Finding the pressure that gives ScAs (rock salt) a desired elastic constant C12

We want to find the pressure at which ScAs (rock salt) has an elastic constant C12 of 37 GPa, to within 1 GPa, using PBEsol calculations in VASP. Calculations are available only at the following settings: 0, 5, 10 and 15 GPa.

The search opens with a run at 0 GPa, which gives 32 GPa. The opening run was placed at the edge of the range of settings. Its result fell short of the target, which leaves only the settings on one side to explore. Moving to 10 GPa gives 41 GPa.

From a linear estimate based on the last two runs, the target should be reached near 5.6 GPa. The closest setting we can use is 5 GPa, and it yields 37 GPa. This is within the tolerance, so the search ends here after three runs.